Searching among sheets that contain selenium for a chosen minimum direct gap

Which of 10 sheets that contain selenium has a minimum direct gap of 1.50 eV, within 0.03 eV? To answer this, r2SCAN+rVV10 calculations are run in the unnamed code on one candidate after another. The mean nearest-neighbour distance of each candidate, known from earlier calculations, is listed in the table below.

| candidate | form | mean nearest-neighbour distance (Å) |
|---|---|---|
| GeSb2Te3Se | single layer | 2.907 |
| MoSe2 | 4 layers | 2.527 |
| BiSbSe3 | single layer | 2.855 |
| Sb4Te4SeS | single layer | 2.793 |
| SnSeS | 3 layers | 2.628 |
| Ag2WSe4 | single layer | 2.437 |
| In6Se5S | 2 layers | 2.612 |
| AgBiP2Se6 | single layer | 2.328 |
| Bi2Sb2Te2SeS3 | single layer | 2.771 |
| MoSeS | 2 layers | 2.441 |

The choice was guided by a trend seen in earlier results for sheets that contain selenium, namely that a larger mean nearest-neighbour distance mostly comes with a smaller minimum direct gap. For Bi2Sb2Te2SeS3, the first candidate, the minimum direct gap is 0.85 eV. As this is below the target, the next candidate is AgBiP2Se6, whose mean nearest-neighbour distance of 2.328 Å is smaller. Its calculation yields 1.86 eV. A straight line through the last two results puts the target at a mean nearest-neighbour distance of about 2.486 Å. Of the remaining candidates, MoSe2 comes nearest, with 2.527 Å, and it gives 1.51 eV. Since this lies within the tolerance, the crystal in question is the one sought, and the search stops after three runs.